Using VASP 6.6.1 with HSEsol, 14 crystals with the rock-salt structure are screened one at a time for a minimum direct gap of 3.6 eV, within 0.3 eV. Before these calculations, all structures were relaxed using PBEsol. For guidance, the table gives the already known mean atomic mass of every candidate.

\begin{tabular}{lr}
\hline
candidate & mean atomic mass (u) \\
\hline
PbSe & 143 \\
SnSe & 99 \\
RbF & 52 \\
NaI & 75 \\
KCl & 37 \\
TlCl & 120 \\
NaH & 12 \\
NaF & 21 \\
ZnO & 41 \\
NaBr & 51 \\
CaTe & 84 \\
PbS & 120 \\
BeO & 13 \\
BaTe & 132 \\
\hline
\end{tabular}

Guided by earlier results for crystals with the rock-salt structure, where a higher mean atomic mass mostly came with a smaller minimum direct gap, the search picks candidates accordingly. First up is NaF, at 8.4 eV. That is too high, so a crystal with a higher mean atomic mass is next: CaTe, with a mean atomic mass of 84 u. It gives 3.4 eV. Since this crystal fits, the search stops after two runs.